Calculations with UPET at the PET-OMAD-S level were used to find the biaxial strain in the (001) plane for which the in-plane stress of Ni8Si7Ge (Cm) lies within 0.300 GPa of 1.577 GPa. Only a fixed set of settings could be run, namely -1.6, -0.8, +0.8 and +1.6 %.

I began at +1.6 %, which gave 3.103 GPa. It is known that more stretching needs more tensile stress. Because the current value was too high, this pointed to +0.8 % as the next setting, and the run there gave 1.586 GPa. With this value inside the tolerance, I ended the search, having made two runs.